Which of the crystals of space group Cm has the wanted effective electron mass

Among 10 crystals of space group Cm, I searched for an effective electron mass of 0.37 mₑ within 0.01 mₑ, running r2SCAN in the unnamed code for one candidate at a time. Earlier calculations give the following band gaps for the candidates:

```
candidate	band gap (eV)
Si2Ge2Sn	0.5
Tl3AsSe2S	1.0
AlIn4Sb5	0.4
K2Na2H4SeS3	3.5
In2SiGeO7	3.2
Al2SiGeO7	4.6
YGa3N4	1.7
HfTiPb2N4	2.3
Ga2SiGeO7	3.6
Zn4Cd2TeSe2S3	0.9
```

Previous results for crystals of space group Cm say that a larger band gap mostly means a larger effective electron mass, at least within this group. The search relies on that.

HfTiPb2N4 first: 0.47 mₑ.

Too high. Moving to a smaller band gap, I ran Tl3AsSe2S (band gap 1.0 eV) and got 0.37 mₑ.

This crystal meets the target within the tolerance. Total: two runs.